Which of these 8 films that contain magnesium has an ionisation energy of 7.61 eV, within 0.05 eV? I answered this with PBE+D3 calculations in GPAW 26.7.0, one candidate after another. I used structures relaxed with PBEsol as input for these calculations. I list the band gap of each candidate here, as known from earlier calculations.

| candidate | crystal structure | film | band gap (eV) |
|---|---|---|---|
| MgTe(10-10) | P6_3mc | 3.9 Å | 2.8 |
| MgSiAs2(110) | I-42d | 12.6 Å | 1.0 |
| MgGeN2(11-20) | P3m1 | 8.0 Å | 0.9 |
| MgO(110) | rock salt | 17.9 Å | 2.2 |
| Mg2ZnCdO4(11-20) | P3m1 | 5.0 Å | 1.8 |
| Mg2AsCl(11-20) | R3m | 8.7 Å | 0.9 |
| Mg3H2Cl4(100) | I4/mmm | 14.6 Å | 4.1 |
| MgCdSe2(110) | I-42d | 8.5 Å | 2.1 |

Earlier results for films that contain magnesium show that those with a larger band gap mostly have a higher ionisation energy. I use this to guide the choice. My first calculation is for Mg2AsCl(11-20). The result is 5.29 eV. Too low, so I move to a larger band gap and pick MgTe(10-10) (2.8 eV). The result is 5.77 eV. The result is too low. Next is Mg3H2Cl4(100), whose band gap is larger at 4.1 eV, and it gives 7.61 eV. I stopped here, since this crystal fits the target of 7.61 eV.